### Finding the thickness of a film with (11-20) faces that gives HfMoN2 (P-6m2) a chosen density of states near the Fermi level

The aim is to find the thickness of a film with (11-20) faces at which HfMoN2 (P-6m2) has a density of states near the Fermi level of 0.678 states/eV per atom, within 0.010 states/eV per atom. The runs use PBEsol in VASP 6.6.1. Calculations are available only at 4.4, 5.9, 7.3 and 8.8 Å.

The first run is made at 8.8 Å. The result is 0.452 states/eV per atom. A result that is too low at an extreme setting leaves settings on one side only. The search therefore continued with 7.3 Å. This run gave 0.547 states/eV per atom. The last run came closer without reaching the target. The search continues to 5.9 Å. This yields 0.616 states/eV per atom. The last step went the right way but not far enough. The next run is at 4.4 Å, further on. It gives 0.678 states/eV per atom. This is close enough to the target. The search took four runs in all.